To see at which biaxial strain in the (0001) plane BaCu4As2 (R-3m) attains a volume per atom of 18.378 Å³, within 0.040 Å³, we run a sequence of calculations with PET-OMat-S in UPET 0.3.1. It is worth stating the constraint explicitly: the only settings available for runs are -1.6, -0.8, 0, +0.8 and +1.6 %.

A first run at 0 % yields 18.177 Å³. The value so far is too low. Since stretching a crystal usually gives it more volume, the next setting should lie on the side this indicates, and so we take +1.6 %, which gives 18.582 Å³.

The straight line through the two most recent results crosses the target close to +0.79 %. So we run at +0.8 %, the nearest setting, and get 18.374 Å³. That meets the tolerance, and we can stop after three runs.